The runs below seek the strain along [001] under uniaxial stress at which Si2GeO6 (C2) has a volume per atom of 13.26 Å³, within 0.01 Å³. All of them were carried out with PBE in CP2K. The settings available for runs are -1.5, -0.75, 0, +0.75 and +1.5 %, and each run uses exactly one of them.

A first calculation at 0 % returns 13.38 Å³. The result up to here was too high. Given that stretching a crystal usually gives it more volume, the appropriate next setting was -0.75 %, and it gave 13.31 Å³. A linear estimate from the last two runs places the target near -1.29 %, so the next run is made at the nearest available setting, -1.5 %. It yields 13.26 Å³. As this lies within the tolerance of the target, the search ended at this point.

Each run mentioned in this section appears in the table below, arranged in the order of execution.

| strain (%) | volume per atom (Å³) |
|---|---|
| 0 | 13.38 |
| -0.75 | 13.31 |
| -1.5 | 13.26 |